We search 11 crystals of space group P2/m for one with a Young's modulus of 75 GPa to within 10 GPa, computing each candidate in turn with PET-OMAD-S in UPET 0.3.1. Previous calculations provide the following values of formation energy for the candidates:

```
candidate   formation energy (eV/atom)
Cu3AuSb4                         -0.01
TiTaAl8                          -0.09
Sc5InN6                          -1.70
Al5Cd                             0.07
HfTi7N8                          -1.95
NbW3                             -0.03
TaNbSb4                          -0.26
CsRbCd8As6                       -0.21
Y6ScGaN8                         -1.63
NbWMo2                           -0.05
Li2ScTaSe4                       -1.23
```

The choice of the next candidate follows a trend seen in earlier results for crystals of space group P2/m: a higher formation energy mostly accompanies a lower Young's modulus.

Starting with NbWMo2, we obtain a Young's modulus of 233 GPa. The result exceeds the target. We turn to Cu3AuSb4, whose formation energy is higher at -0.01 eV/atom, and obtain 73 GPa. With the target of 75 GPa met, this crystal is the one sought, found after two runs.